The question addressed by these PET-OMAD-S calculations in UPET is at which biaxial strain in the (100) plane the density of TaVO5 (P2_1/m) equals 5.61 g/cm³, within a tolerance of 0.02 g/cm³. Only the settings -2, -1, 0, +1 and +2 % were available for the runs.

Starting from 0 %, the first result is 5.77 g/cm³. At this point the result is too high. It is known that stretching a crystal usually lowers its density. This points the search toward +2 %, where the value is 5.60 g/cm³. This is within the tolerance of the target, so the search ends here. By interpolation between the results, a value of exactly 5.61 g/cm³ corresponds to about +1.88 %.